### A target band gap among crystals that contain phosphorus

Which of 11 crystals that contain phosphorus has a band gap of 0.89 eV, within 0.06 eV? We calculate the band gap for one candidate at a time with PBE in GPAW. The geometries come from an earlier relaxation with PBEsol.

The mean atomic mass is already known for each candidate.

| candidate | structure | mean atomic mass (u) |
|---|---|---|
| Ga3In3Sb3As2P | Pm | 92 |
| BaNiAgP2 | I-4m2 | 73 |
| LuPO4 | I4_1/amd | 45 |
| Al2In2SbAsP2 | Pm | 68 |
| Ga5SbP4 | I-4 | 59 |
| GaIn3P4 | P-43m | 67 |
| K4HgAsP | R3m | 66 |
| AlGa3AsP3 | Amm2 | 50 |
| In4AsP3 | Amm2 | 78 |
| GaInSbP | I2_12_12_1 | 84 |
| GaTlAsP | P3m1 | 95 |

Earlier results for crystals that contain phosphorus link the two properties: a higher mean atomic mass usually means a smaller band gap. We use this to choose.

First comes BaNiAgP2, with a result of 0.00 eV.

That is too low. So we take a crystal with a lower mean atomic mass: K4HgAsP, at 66 u. It gives 0.92 eV.

So this crystal is the one. The search took two runs.